## Finding a crystal with a chosen minimum optical phonon frequency among crystals that contain arsenic

Question: which of 11 crystals that contain arsenic reaches a minimum optical phonon frequency of 134.7 cm⁻¹, within 4.0 cm⁻¹? I answer it one calculation at a time, with PET-OMAD-S in UPET.

Earlier calculations give the mean nearest-neighbour distance of each candidate:

| candidate | mean nearest-neighbour distance (Å) |
|---|---|
| B2AsN (P-4m2) | 1.7755 |
| AlInAsP (P3m1) | 2.4732 |
| Al3GaAs2N2 (Fmm2) | 2.0879 |
| YSc3As4 (R-3m) | 2.7356 |
| Ga6Sb5As (Cm) | 2.5817 |
| GaIn3Bi2As2 (R3m) | 2.6769 |
| GaIn4As5 (I-4m2) | 2.5896 |
| Ga2In4Sb3As3 (Cm) | 2.6210 |
| InAsN2 (P-4m2) | 2.0983 |
| Al3Ga2SbAs4 (R3m) | 2.4733 |
| Cd3AsP (Pmm2) | 2.6746 |

Earlier results for crystals that contain arsenic show that those with a larger mean nearest-neighbour distance mostly have a lower minimum optical phonon frequency. I use this to choose candidates.

1. YSc3As4 comes first. It gives 88.7 cm⁻¹.
2. That is below the target. Next is GaIn4As5, with a smaller mean nearest-neighbour distance of 2.5896 Å. Result: 42.1 cm⁻¹.
3. Against expectation, GaIn4As5 ends up further from the target. Other things besides the mean nearest-neighbour distance matter. I carry on. To raise the result, a crystal with a smaller mean nearest-neighbour distance is required, and InAsN2, with 2.0983 Å, is selected. It gives 133.7 cm⁻¹.

This is the crystal I was looking for.